Looking through crystals of space group I4/mmm that contain arsenic for a crystal with a given maximum zone-centre phonon frequency without LO shift

Using VASP with PBEsol, we go through 9 crystals of space group I4/mmm that contain arsenic, one at a time, to find a maximum zone-centre phonon frequency without LO shift of 238.25 cm⁻¹ within 6.00 cm⁻¹.

The table below gives the known mean atomic mass of each candidate.

| candidate | mean atomic mass (u) |
|---|---|
| TaAs2 | 110.26 |
| Zr4As4C | 75.18 |
| Ca4As2O | 46.59 |
| Pb4As2O | 142.09 |
| LaRu2As2 | 98.18 |
| Sr2ZnAs2 | 78.09 |
| SrPd2As2 | 90.06 |
| BaFe2As2 | 79.77 |
| Mg2ZnAs2 | 52.77 |

Earlier results give us a hint for crystals of space group I4/mmm that contain arsenic. Those whose mean atomic mass is higher mostly have a maximum zone-centre phonon frequency without LO shift that is lower, so we pick candidates with that in mind.

For Sr2ZnAs2, the first candidate, we obtain 326.59 cm⁻¹. We need to come down, so we try a higher mean atomic mass: TaAs2 at 110.26 u, which gives 219.09 cm⁻¹. The last two results, joined by a straight line, call for a mean atomic mass of about 104.53 u. We take LaRu2As2, the nearest remaining match at 98.18 u, and get 277.30 cm⁻¹. This search ends without a hit. The guiding rule, together with the three runs made, suggests a mean atomic mass somewhere from 98.18 u to 110.26 u, yet every candidate left to try sits outside that range. The nearest value came from TaAs2, at 219.09 cm⁻¹.